## Matching a required elastic constant C11 among crystals that contain bismuth

The search is for a crystal among 11 crystals that contain bismuth whose elastic constant C11 is 110.86 GPa, within 7.00 GPa. Candidates are calculated one at a time with SevenNet-0 in SevenNet 0.13.0.

Previous calculations provide the mean nearest-neighbour distance for all candidates.

```
candidate          mean nearest-neighbour distance (Å)
ScAlBi2O6 (R3)                                  2.0338
ScTiAlBiO6 (R3)                                 1.9956
GaFe6Bi (P-6m2)                                 2.5128
Au3Bi2 (P-3m1)                                  2.9059
KSrTiBiO6 (F-43m)                               2.1718
Al2In2BiAs3 (R3m)                               2.5873
Ti3Nb3Bi2 (R32)                                 2.7486
KHf2BiO6 (P4/mmm)                               2.2212
CuBiSe2 (R3m)                                   2.5858
NaBiF4 (R-3m)                                   2.3589
Al3Ga2BiAs4 (R3m)                               2.4989
```

Earlier results for crystals that contain bismuth show that those with a larger mean nearest-neighbour distance mostly have a lower elastic constant C11. This relation guides the choice among the candidates.

The calculation for the first candidate, Al2In2BiAs3, yields 66.22 GPa.

The result is too low. The next candidate therefore has a smaller mean nearest-neighbour distance: NaBiF4, at 2.3589 Å, which gives 96.20 GPa.

A straight line through the last two results suggests a mean nearest-neighbour distance near 2.2472 Å. KHf2BiO6, at 2.2212 Å, is the nearest remaining candidate and yields 291.22 GPa.

Taken together, the results and the rule that guided the search place the wanted crystal at a mean nearest-neighbour distance between 2.2212 Å and 2.3589 Å. None of the candidates not yet computed falls in this interval, so the search ends without a match. The closest result is that of NaBiF4, at 96.20 GPa.